The task is to find the share of Ga replaced by Al at which the mean nearest-neighbour distance of Ga3InAs3N (Pmm2) reaches 2.2219 Å, within 0.0010 Å. We answer this with PBE calculations in VASP. The workflow can run calculations only at 0, 16.7, 50, 83.3 and 100 %.

Our first setting is 16.7 %. The result is 2.2450 Å. The result lies above the target. A second run at 83.3 % is needed to find the direction, and it gives 2.2245 Å. The result moved toward the target without reaching it, so the next run goes further, to 100 %, and gives 2.2217 Å. With that, the target is reached within the tolerance and the workflow stops. From interpolation between the runs, the setting for exactly 2.2219 Å is about 98.8 %.